At which strain along [110] under uniaxial stress does the density of TaNb3B4 (Pm-3m) reach 8.585 g/cm³, within 0.007 g/cm³? This is answered by calculations with r2SCAN in VASP 6.6.1. For this question, the available settings are -1.6, -0.8, 0, +0.8 and +1.6 % only.

At 0 %, the starting point, the result is 8.567 g/cm³. Result so far: too low. Physical basis for the next step: stretching a crystal usually lowers its density. Next setting: -1.6 %, giving 8.633 g/cm³. A straight line through the last two points puts the target near -0.44 %. We run at -0.8 %, the nearest available setting, and obtain 8.600 g/cm³. Neither -0.8 % nor 0 % gives a result within the tolerance, although these neighbouring settings bracket the target of 8.585 g/cm³. Of the two, -0.8 % is closer, with 8.600 g/cm³. Interpolating linearly between them gives about -0.44 % for the target.